To find which of 13 crystals of space group I4mm has a density of 11.519 g/cm³ within 0.300 g/cm³, calculations with r2SCAN in the unnamed plane-wave code were carried out candidate by candidate. The following table gives the known mean atomic mass of every candidate.

| candidate | mean atomic mass (u) |
|---|---|
| KNa2AgO2 | 37.5 |
| SrMg2ZnIn | 63.3 |
| NbWO5 | 51.0 |
| Fe2Si3Ge | 44.8 |
| LaBC | 53.9 |
| WSnO5 | 54.6 |
| Ta4CrRu3N4 | 94.6 |
| WGeO5 | 48.1 |
| WSiO5 | 41.7 |
| VWO5 | 45.0 |
| BaPb3O4 | 102.9 |
| Ti3TaGe2 | 78.3 |
| MnAlRe | 89.4 |

In the search, use was made of the tendency, seen in earlier results for crystals of space group I4mm, of a higher mean atomic mass to go mostly with a higher density. The calculation for Ta4CrRu3N4, taken first, gave 13.405 g/cm³. The target having been exceeded, Ti3TaGe2 was chosen for its lower mean atomic mass of 78.3 u. Its calculation gave 8.057 g/cm³. A straight line through the last two results indicates a mean atomic mass near 88.9 u. Among those left, MnAlRe (89.4 u) is nearest and gave 11.626 g/cm³. With this, the sought crystal was found after three runs in total.